**Matching a wanted maximum zone-centre phonon frequency without LO shift within crystals of three elements: a computational search**

Which of 12 crystals of three elements has a maximum zone-centre phonon frequency without LO shift of 409.48 cm⁻¹, within 20.00 cm⁻¹? We calculate the maximum zone-centre phonon frequency without LO shift one candidate at a time with PBE in the unnamed plane-wave code.

The table below lists the bulk modulus for every candidate, taken from earlier calculations.

```
candidate          bulk modulus (GPa)
Si4GeSn (P3m1)                  69.92
Ta7NbC8 (C2/m)                 321.63
LiBiTe2 (R-3m)                  30.07
Ga6BiSb5 (P-4m2)                43.14
La3ScGe3 (P-6m2)                55.64
HgZnTe2 (R3m)                   37.80
RuBiO3 (R3c)                   140.99
CaMnS2 (I4_1/amd)               66.25
Ga2HgSe4 (I-4)                  31.18
In4SbP3 (P3m1)                  51.14
Ti5Nb2N7 (C2/m)                284.96
Ti2AlGa (Pmmm)                 115.82
```

Since earlier results for crystals of three elements mostly pair a higher bulk modulus with a higher maximum zone-centre phonon frequency without LO shift, we choose candidates accordingly.

The first candidate is Ti5Nb2N7, with a maximum zone-centre phonon frequency without LO shift of 589.08 cm⁻¹. To bring the value down, the search moves to a lower bulk modulus and takes RuBiO3 (140.99 GPa), which gives 520.05 cm⁻¹. The value is above the target. The next candidate should have a lower bulk modulus. Si4GeSn has 69.92 GPa, and it gives 457.48 cm⁻¹. The result is above the target. Next is Ga6BiSb5, with a lower bulk modulus of 43.14 GPa, giving 212.68 cm⁻¹. Fitting a straight line to the last two results gives a bulk modulus near 64.67 GPa. Running CaMnS2, at 66.25 GPa, yields 280.33 cm⁻¹. We stop the search after five runs. Our results indicate a bulk modulus in the range from 66.25 GPa to 69.92 GPa for the wanted crystal, aiming at 409.48 cm⁻¹. None of the candidates not yet tried falls within this window. Si4GeSn's result, 457.48 cm⁻¹, came closest.